**Adjusting thickness of a film with (110) faces to set the work function of FePt (P4/mmm)**

Target: a work function of 5.124 eV (tolerance 0.005 eV) for FePt (P4/mmm), adjusted through the thickness of a film with (110) faces. Method: PBEsol, Quantum ESPRESSO. Within this data set, the setting takes the values 3.8, 5.7, 7.6 and 9.5 Å only.

Starting at 5.7 Å, the calculation gives 5.105 eV.

The value is too low. To determine the direction of change, a second run at 3.8 Å was made, which gives 5.121 eV.

The result agrees with the target of 5.124 eV within the tolerance, so no further runs were made.